The search looks among 14 crystals that contain lead for one with a band gap of 1.005 eV, within 0.100 eV. Each candidate is calculated in turn with LDA in GPAW. The calculations used structures relaxed beforehand with PBEsol. The table lists the candidates with their known mean atomic mass.

| candidate | structure | mean atomic mass (u) |
|---|---|---|
| Pb4TeSeS2 | Cmmm | 137 |
| Pb8Te7S | Pmmm | 161 |
| SiPbAs2 | P3m1 | 96 |
| Ta3Nb3Pb2 | R32 | 154 |
| MoPbO4 | I4_1/a | 61 |
| LaYPt4Pb4 | P4mm | 184 |
| Cd5PbS6 | P3m1 | 80 |
| BaCu4PbO4 | I-4m2 | 66 |
| Pb3SeS2 | Immm | 127 |
| Ti2SnPb3O9 | P4/mmm | 65 |
| SrHf2PbO6 | Fm-3m | 75 |
| Ag2Pb2TeC | P-6m2 | 128 |
| MgPb2Se3 | P-3m1 | 113 |
| SrHf2PbO6 | I-42m | 75 |

The search was guided by earlier results for crystals that contain lead. In these, the band gap is mostly smaller where the mean atomic mass is higher.

1. Ag2Pb2TeC is calculated first. Its band gap comes out as 0.000 eV.
2. The result is too low. The next crystal, SiPbAs2, has a lower mean atomic mass of 96 u. It yields 0.000 eV.
3. This lies below the target. A lower mean atomic mass is needed. MoPbO4 has 61 u and gives 2.452 eV.
4. The last two results define a straight line. It reaches the target near a mean atomic mass of 82 u. Cd5PbS6, with 80 u, is closest. It yields 0.989 eV.

The crystal meets the condition. The search took four runs.